Finding the biaxial strain in the (001) plane at which Si3Ge3N8 (Pm) reaches a target density

Calculations with PET-OMAD-S in UPET were used to determine the biaxial strain in the (001) plane at which Si3Ge3N8 (Pm) attains a density of 4.227 g/cm³, within 0.008 g/cm³. Within this study, runs can be made at -1.6, -0.8, 0, +0.8 and +1.6 % and at no other setting.

The first run, at −0.8 %, gives 4.350 g/cm³.

At this stage the result was too high. It is known that stretching a crystal usually lowers its density, so +0.8 % was chosen next, giving 4.267 g/cm³.

From a straight line through the two most recent points, the target lies at roughly +1.57 %. At +1.6 %, the closest setting available, we obtain 4.228 g/cm³.

The result agrees with the target of 4.227 g/cm³ within the tolerance, so the search stopped here.